Determination of the pressure required for a target change in volume per atom in ZrHfO4 (R-3m)

The change in volume per atom of ZrHfO4 (R-3m) was calculated with VASP 6.6.1 at the SCAN level for several values of the pressure, until a value of −2.07 % was reached within 0.08 %. The search is limited to the values 1.5, 3, 4.5 and 6 GPa, at which calculations can be performed.

A first run at 3 GPa gave −1.08 %.

A second run at 6 GPa was made to determine the direction, since the first value was too high. It yielded −2.10 %.

This is within the tolerance, and the search was therefore ended.

Exactly −2.07 % would be reached at approximately 5.91 GPa, as estimated by interpolation between the runs.